Setting the volume per atom of Hg2Pb2Te3Se (Cm) by varying the strain along [010] under uniaxial stress

We ask at which strain along [010] under uniaxial stress the volume per atom of Hg2Pb2Te3Se (Cm) reaches 36.437 Å³, within 0.020 Å³. We answer this with PBE calculations in VASP. Calculations are available only at -1.2, 0, +1.2 and +2.4 %.

We start at +1.2 %. This gives 36.288 Å³. The current result is too low. It is known that stretching a crystal usually gives it more volume. This points to +2.4 %, which yields 36.423 Å³. It matches 36.437 Å³ within the tolerance. The search ends after two runs.